**Locating the biaxial strain in the (001) plane at which Ga2O3 (C2/m) attains a target minimum direct gap**

At which biaxial strain in the (001) plane does the minimum direct gap of Ga2O3 (C2/m) come to 2.24 eV, within 0.02 eV? This question is addressed by PBEsol calculations performed with the unnamed plane-wave code. The settings considered here are limited to -3, -2, -1 and 0 %.

An initial run at -1 % yields 2.37 eV.

The value is too high. Since one run alone does not show which way to proceed, a further run is made at 0 %, which yields 2.24 eV.

The result agrees with 2.24 eV to within the tolerance, so the search ends here, after two runs in total.